The question is which of 9 crystals of space group R3 has a minimum direct gap of 3.7 eV, within 0.1 eV. The minimum direct gap is calculated with LDA in GPAW 26.7.0, one candidate at a time. For the structures themselves, a prior relaxation with PBEsol was used.

Each candidate's mean atomic mass is already available and listed here.

| candidate | mean atomic mass (u) |
|---|---|
| HfZn2SnO6 | 52.4 |
| BaFe2SnO6 | 46.4 |
| Ag6AsPS6 | 67.5 |
| Ag6BiPS6 | 77.1 |
| LuAl3O6 | 35.2 |
| Ag6SbPS6 | 70.9 |
| LaAlBi2O6 | 68.0 |
| Al3InO6 | 29.2 |
| Sc2AlGaS6 | 37.9 |

The choice is guided by a trend seen in earlier results for crystals of space group R3: a higher mean atomic mass mostly goes with a smaller minimum direct gap.

First up is HfZn2SnO6, which gives 2.7 eV. That is too low, so a crystal with a lower mean atomic mass comes next: Sc2AlGaS6, whose mean atomic mass is 37.9 u. It gives 1.8 eV. Against expectation, Sc2AlGaS6 lands further from the target, which shows that mean atomic mass isn't the only factor. Since the result is below the target, I picked Al3InO6, with a lower mean atomic mass of 29.2 u, and got 3.7 eV. This crystal matches 3.7 eV within tolerance, which ends the search.